# Data for crystals that contain selenium: locating a given maximum zone-centre phonon frequency without LO shift

The aim is to find which of 14 crystals that contain selenium has a maximum zone-centre phonon frequency without LO shift of 119.32 cm⁻¹, to within 10.00 cm⁻¹. The maximum zone-centre phonon frequency without LO shift is calculated with PBEsol in VASP 6.6.1, one candidate at a time. For every candidate, the mean atomic mass is known in advance:

```
candidate,mean atomic mass (u)
SrCu2Se2 (I4/mmm),74.53
Y2SeO2 (P-3m1),57.76
GaAuSiSe4 (I-4),87.24
Pb4SeS3 (Pm),125.49
NaYSe2 (R-3m),67.46
K2Ag2TeSe (P4mm),83.42
MgZn2Se3 (P-3m1),65.33
Ca2Zn2SeS3 (P3m1),48.26
Mg5CdSe6 (P3m1),58.98
ZrHfPb2Se6 (Cm),115.79
Ca3SeO2 (I4/mmm),38.53
CoNiSe4 (P2/m),72.25
Cd2HgSe2S (I-4m2),102.57
AlAgHg2Se4 (I-42m),106.49
```

Previous work on crystals that contain selenium shows that a higher mean atomic mass usually goes with a lower maximum zone-centre phonon frequency without LO shift. Within crystals that contain selenium, this serves as a guide when choosing which candidate to calculate. First, Ca2Zn2SeS3 is calculated, giving a maximum zone-centre phonon frequency without LO shift of 359.28 cm⁻¹. The value is too high. A crystal with a higher mean atomic mass is taken next, AlAgHg2Se4 (106.49 u), and gives 336.17 cm⁻¹. Too high, so the search moves to a higher mean atomic mass. Pb4SeS3, at 125.49 u, yields 114.79 cm⁻¹. This is the crystal sought, as its value is close enough to 119.32 cm⁻¹.